The strain along [001] under uniaxial stress required for the volume per atom of CaB6 (Pm-3m) to reach 9.882 Å³, within a tolerance of 0.010 Å³, is located by a series of r2SCAN+D3(BJ) runs in VASP. No settings other than -2.25, -1.5, -0.75 and 0 % were available for the calculations.

The first run, at 0 %, gives 10.022 Å³. -0.75 % was tried next, because the value so far was too high and stretching a crystal usually gives it more volume. It gave 9.950 Å³. Linear estimation based on the last two runs gives a setting of about -1.46 %. The run at -1.5 %, the closest available, results in 9.877 Å³. The result falls within the tolerance, and the search was terminated at this point.